# Determining the biaxial strain in the (10-10) plane that yields a target minimum direct gap in AlAgS2 (P3m1)

For AlAgS2 (P3m1), the biaxial strain in the (10-10) plane is to be found at which the minimum direct gap equals 1.756 eV within 0.010 eV. To this end, a series of calculations is performed in Elk with PBEsol. The crystal structures used in these calculations had previously been relaxed with HSE06. Runs were possible at -1, -0.5, 0, +0.5 and +1 % only, and the discussion below is confined to these settings.

Beginning at +0.5 %, the first run returns 1.692 eV. Because the value is too low and one run does not show which way to move, a second setting, 0 %, is tried. The result there is 1.758 eV. As this value is within the tolerance of the target, the search is concluded, having required two runs in total.